Which of 14 films that contain nitrogen has an ionisation energy of 7.485 eV, within 0.070 eV? We calculated the ionisation energy with HSE06@PBE in GPAW, one candidate at a time. Structural relaxation had been done with PBEsol before these calculations. The candidates and their band gap, taken from earlier calculations, are given below.

<table>
<tr><th>candidate</th><th>crystal structure</th><th>film</th><th>band gap (eV)</th></tr>
<tr><td>Al3InN4(010)</td><td>Cm</td><td>8.0 Å</td><td>2.818</td></tr>
<tr><td>Zr3Si3H2N6F4(010)</td><td>–</td><td>7 Å, H at the surface</td><td>3.964</td></tr>
<tr><td>MgGeN2(100)</td><td>Pna2_1</td><td>11.0 Å</td><td>2.646</td></tr>
<tr><td>Ge2N2O(010)</td><td>Cc</td><td>8.1 Å</td><td>3.129</td></tr>
<tr><td>AlIn5N6(10-10)</td><td>P31m</td><td>15.6 Å</td><td>1.354</td></tr>
<tr><td>AlBN2(010)</td><td>Cm</td><td>8.2 Å</td><td>3.235</td></tr>
<tr><td>Si2N2O(010)</td><td>Cmc2_1</td><td>11.0 Å</td><td>4.629</td></tr>
<tr><td>LiSiNO(100)</td><td>Pca2_1</td><td>5.2 Å</td><td>4.808</td></tr>
<tr><td>Al3Ga5In2N10(11-20)</td><td>–</td><td>8 Å, In at the surface</td><td>2.518</td></tr>
<tr><td>Al2B3N5(100)</td><td>C2</td><td>9.4 Å</td><td>4.949</td></tr>
<tr><td>AlN(11-20)</td><td>wurtzite</td><td>4.7 Å</td><td>3.294</td></tr>
<tr><td>GaAlN2(11-20)</td><td>P3m1</td><td>6.3 Å</td><td>3.525</td></tr>
<tr><td>InN(11-20)</td><td>–</td><td>7 Å, In at the surface</td><td>1.057</td></tr>
<tr><td>CsCNO(100)</td><td>Pnma</td><td>7.8 Å</td><td>5.645</td></tr>
</table>

The choice of candidates followed a trend from earlier results for films that contain nitrogen. In these, the band gap and the ionisation energy mostly rise together.

We began with AlIn5N6(10-10), which gives 6.042 eV.

To raise the result, we chose Si2N2O(010), whose band gap is larger (4.629 eV). This gives 7.540 eV.

This is the crystal that was sought.